## A search over crystals that contain lithium for a given minimum direct gap

The question here is which of 13 crystals that contain lithium has a minimum direct gap of 4.3 eV, within 0.2 eV. The minimum direct gap is calculated with revTPSS in VASP, one candidate at a time. I should mention that the geometries were relaxed with PBEsol before these calculations were done. For every candidate the mean atomic mass is already available, as shown in the following table.

```
candidate,structure,mean atomic mass (u)
Li6Br3N,Fm-3m,30
LiVF3,R-3,23
Li8SiO6,P6_3cm,12
Li2NbSbO6,R3,32
Li3AgH8N4,I-4,12
Li2TaNbO6,R-3,38
NaLi7O4,Cm,11
SrLi2SiO4,P3_121,24
LiInSe2,R-3m,70
LiCl,rock salt,21
LiNbO3,R3c,30
NaLiBi2O6,R32,54
Li8SnO6,R-3,18
```

What helps here is that, for crystals that contain lithium, earlier results show a higher mean atomic mass mostly going with a smaller minimum direct gap. I picked candidates on that basis.

The first calculation, for Li6Br3N, gave 2.5 eV. That is too low, so the next candidate has a lower mean atomic mass: NaLi7O4, with 11 u. It gave 4.3 eV. Since that is close enough to 4.3 eV, this crystal is the one the search was meant to find, and the search ends after two runs.